We want the share of Ge replaced by Se at which GeO2 (rutile) has a lattice parameter c of 2.869 Å, to within 0.004 Å. The runs use r2SCAN in the unnamed code. The available settings are 0, 6.25, 12.5 and 25 %. There are no runs at any other setting.

The first calculation, at 25 %, yields 2.950 Å. We started at one end of the settings and landed too high. So the search continues on the only side left, with 6.25 %, giving 2.890 Å. The last step helped but fell short, so 0 % next. It gives 2.870 Å. That is close enough to 2.869 Å, within the tolerance, so the search ends after three runs.